## The formation energy of crystals of space group Fm-3m that contain platinum and the search for a target value

Search over 10 crystals of space group Fm-3m that contain platinum for a formation energy of -0.21 eV/atom within 0.04 eV/atom. Method: PBEsol in GPAW, one candidate per run. Volume per atom for each candidate, from earlier calculations:

\begin{tabular}{lr}
\hline
candidate & volume per atom (Å³) \\
\hline
Ba2CdPtC6 & 16.1 \\
GaPt7 & 14.9 \\
Cu3Pt & 12.5 \\
Cs2PtH6 & 19.2 \\
Cs2PtI6 & 40.0 \\
CdPt7 & 15.3 \\
MnFePt6 & 14.5 \\
MnCo6Pt & 11.3 \\
Rb2PtI6 & 38.5 \\
MnNi6Pt & 11.3 \\
\hline
\end{tabular}

Guide: for crystals of space group Fm-3m that contain platinum, earlier results show a lower formation energy mostly where the volume per atom is larger.

MnCo6Pt comes first and yields 0.05 eV/atom. Above the target, so a larger volume per atom is needed: MnFePt6, at 14.5 Å³, gives -0.24 eV/atom. MnFePt6 meets the target with -0.24 eV/atom, after two runs.